**Finding a target net spin moment per atom among crystals that contain palladium**

We search among 16 crystals that contain palladium for one with a net spin moment per atom of 0.494 μB within 0.060 μB, computing one candidate after the other with LDA (VWN) in FLEUR. The structures come from a prior relaxation with PBE.

For each candidate, the table gives the density of states near the Fermi level known from earlier calculations.

| candidate | DOS within 0.2 eV of the Fermi level (states/eV per atom) |
|---|---|
| FeCo2Pd (P4mm) | 0.910 |
| FeNiPdPt (Pmmm) | 0.926 |
| CoNiPd2 (P4/mmm) | 1.583 |
| Co2Pd (CdI2 type) | 0.920 |
| CoPd3 (Cu3Au type) | 1.723 |
| Fe2CoNi4Pd (C2/m) | 0.807 |
| Fe3Pd (Cu3Au type) | 1.167 |
| CoPdPtRu (Pmmm) | 1.640 |
| Fe3Pd2Pt (P4/mmm) | 0.695 |
| Co2Cu4PdPt (P4mm) | 0.777 |
| CoPd (R-3m) | 1.207 |
| Co6Pd (C2/m) | 1.153 |
| Ni3Pd (P4/mmm) | 1.830 |
| Mn2ZnPd (P4/mmm) | 0.669 |
| MnPd (R-3m) | 0.769 |
| FeNi3Pd3Pt (P-4m2) | 1.331 |

Earlier results for crystals that contain palladium show that those with a higher density of states near the Fermi level mostly have a smaller net spin moment per atom. We use this to guide the choice. Mn2ZnPd comes first. Its net spin moment per atom is 1.909 μB. Since the value is too high, we choose CoPd3, with a higher density of states near the Fermi level of 1.723 states/eV per atom, and obtain 0.772 μB. That is too high, so we take a crystal with a higher density of states near the Fermi level: Ni3Pd, with 1.830 states/eV per atom. It gives 0.545 μB. With this the target 0.494 μB is reached, and this crystal is our answer. The search uses three runs.